**Finding the pressure that gives Ti (hcp) the wanted bulk modulus**

Here the target is a bulk modulus of 135.32 GPa for Ti (hcp), within 2.00 GPa, and the quantity we vary is the pressure. Calculations are done with PBEsol in VASP. Keep in mind that calculations are available only at 0, 5, 10 and 15 GPa, so the answer has to be one of these settings.

At 0 GPa, the first calculation yields 119.46 GPa. A value that is too low at an extreme setting leaves only one direction open. Accordingly, 5 GPa was examined next, and it gave 136.69 GPa. That is close enough to the target of 135.32 GPa, and the search ends after two runs.